Finding the pressure that gives BaHfAl2O6 (R32) a chosen minimum direct gap

At which pressure does the minimum direct gap of BaHfAl2O6 (R32) reach 3.37 eV, within 0.01 eV? Calculations with PBE in CP2K answer this. The available settings are 0, 3, 6 and 12 GPa, and no others can be run.

The search starts at 0 GPa. The result is 3.29 eV. The first run used a setting at one end of the range, and its result was too low. Only settings on one side of it remain. The next run uses 3 GPa and gives 3.33 eV. By a linear estimate from the last two runs, the target lies at about 6.0 GPa. The next run uses the nearest setting, 6 GPa, and gives 3.36 eV. This is within the tolerance. The search is complete.